This record follows a search through 8 crystals of space group R3 that contain bromine for a maximum zone-centre phonon frequency without LO shift of 234.5 cm⁻¹, within 1.0 cm⁻¹. Each candidate is calculated in turn with PBE+D3(BJ), using VASP. Each candidate's mean atomic mass is known in advance and appears in the table below.

```
candidate	mean atomic mass (u)
CdSnBr6	88.8
ZnGeBr6	77.2
TiPbBr6	91.8
CdGeBr6	83.1
ZnSnBr6	82.9
HfCdBr6	96.3
BiSbBr6	101.3
SnPbBr6	100.7
```

For crystals of space group R3 that contain bromine, earlier results suggest that a higher mean atomic mass usually comes with a lower maximum zone-centre phonon frequency without LO shift, and the search follows this.

We start with SnPbBr6. Its maximum zone-centre phonon frequency without LO shift is 196.4 cm⁻¹. Too low. Moving to a lower mean atomic mass, the search takes CdGeBr6, at 83.1 u, which returns 221.1 cm⁻¹. The value lies below the target. The next candidate, ZnGeBr6, has a lower mean atomic mass of 77.2 u and yields 234.2 cm⁻¹. The search therefore ends with this crystal.